The aim was to find the biaxial strain in the (100) plane at which the minimum direct gap of Si3Ge3N8 (C2) reached 2.78 eV, within 0.02 eV. Calculations with PBEsol in Quantum ESPRESSO 7.5 were used. Runs were possible only at 0, +1.5, +3 and +4.5 %.

Run 1 was made at 0 % and gave 3.03 eV.

Since the opening run sat at the edge of the available settings and came out too high, only one direction was left to search. +3 % followed and returned 2.78 eV. The run at +3 % gave 2.78 eV, which met the target of 2.78 eV. In total, two runs were made.